At which biaxial strain in the (001) plane does the density of BPO4 (I-4) reach 2.78 g/cm³, within 0.01 g/cm³? Calculations with r2SCAN+D3(BJ) in VASP are used to find out. Only the settings 0, +0.75, +1.5 and +2.25 % can be computed.

A first calculation at 0 % yields 2.84 g/cm³. The current result is too high, and stretching a crystal usually lowers its density. This points to +1.5 % as the next setting. The run there gives 2.78 g/cm³. This meets the tolerance. The search is complete.